### Pressure as a handle on the lattice parameter a of LiZnP (half-Heusler)

The question is at which pressure the lattice parameter a of LiZnP (half-Heusler) reaches 5.6131 Å, within 0.0100 Å. I answered it with r2SCAN calculations in GPAW 26.7.0. Keep in mind that runs are only possible at 0, 4, 8 and 12 GPa, so the answer has to be one of those settings.

First run: 0 GPa, giving 5.7068 Å.

The value so far is too high. Since pressure usually shortens the lattice parameters, the next setting to try is 4 GPa, which gave 5.6090 Å.

Good enough, as it's inside the tolerance, and the search ends there.

For exactly 5.6131 Å, interpolation between runs gives a setting of about 3.83 GPa.